**Target effective electron mass in crystals of four elements**

We look for an effective electron mass of 0.68 mₑ, within 0.03 mₑ, among 10 crystals of four elements. Each candidate gets its own r2SCAN calculation in the unnamed plane-wave code.

Earlier calculations give the band gap for each candidate. The values are listed below.

\begin{tabular}{lrr}
\hline
candidate & structure & band gap (eV) \\
\hline
Cd2SiSnP4 & I-4 & 1.6 \\
Si6GeSn5N16 & P1 & 2.2 \\
Ga6SbAsP4 & C222 & 1.2 \\
Mg2Al3GaO8 & Cm & 4.8 \\
ScAlGa2O6 & C2/m & 2.5 \\
BaSrTi2O6 & R3m & 2.6 \\
La2ScAlO6 & C2/m & 4.5 \\
Na2TaNbO6 & R3 & 3.3 \\
Li3AlGa2O6 & Cm & 1.8 \\
TaNbH2O6 & R3 & 2.8 \\
\hline
\end{tabular}

Earlier results for crystals of four elements show that a larger band gap mostly goes with a larger effective electron mass. This guides the choice among these candidates.

First comes Cd2SiSnP4. The calculated effective electron mass is 0.14 mₑ.

Below target. We move to a larger band gap and calculate Na2TaNbO6, at 3.3 eV. This gives 0.76 mₑ.

By a linear estimate, the target corresponds to a band gap of about 3.1 eV. Among those left, TaNbH2O6 (2.8 eV) is closest. The calculation gives 0.69 mₑ.

This crystal is the one we were looking for. The search ends after three runs.